# Pressure required for a target lattice parameter a in MnCuO2 (P4/mmm)

Question: at which pressure does the lattice parameter a of MnCuO2 (P4/mmm) reach 2.9163 Å, within 0.0005 Å? The answer is obtained from PBE calculations in VASP. Calculations are available only at 0, 1.5, 3, 4.5 and 6 GPa.

The first run, at 0 GPa, gives 2.9067 Å. Run 1 was placed at a boundary setting and returned a value below the target. All remaining candidates lie on one side of it. The next run, at 1.5 GPa, returned 2.9070 Å. Since the change was in the right sense but too small, 4.5 GPa is tried next, giving 2.9121 Å. A straight line through the last two runs reaches the target at about 7.0 GPa. The nearest available setting is 6 GPa, which gives 2.9161 Å. The deviation from the target 2.9163 Å is within the tolerance, so the search stops here.